Our goal is a bulk modulus of 244 GPa, within 8 GPa, among 12 crystals of space group I4/mmm. We run SevenNet-l3i5+D3(BJ) in SevenNet on one candidate at a time. From earlier calculations we already know the formation energy of every candidate. The values are collected here:

| candidate | formation energy (eV/atom) |
|---|---|
| Cs2SnI4Br2 | −1.32 |
| Ba4ZrHf2PbO12 | −3.02 |
| Na4Li2CdBr8 | −1.62 |
| Sc4AlN5 | −1.90 |
| Zr2N2O | −2.05 |
| Sr4Sb2O | −1.64 |
| Sc4InN5 | −1.65 |
| Zr4HfO10 | −3.40 |
| Cd3Br4F2 | −1.28 |
| Na2La2Si3O10 | −2.82 |
| Li2MgSb2O7 | −1.74 |
| Na5Cl4F | −2.02 |

Earlier results for crystals of space group I4/mmm show that those with a higher formation energy mostly have a lower bulk modulus. We use this to guide the choice.

First we calculate Li2MgSb2O7 and get 111 GPa.

Too low. We pick Ba4ZrHf2PbO12, whose formation energy is lower at −3.02 eV/atom, and obtain 150 GPa.

To bring the result up, we choose Zr4HfO10, whose formation energy of −3.40 eV/atom is lower. Its result is 240 GPa.

This is the one we were looking for, found after three runs.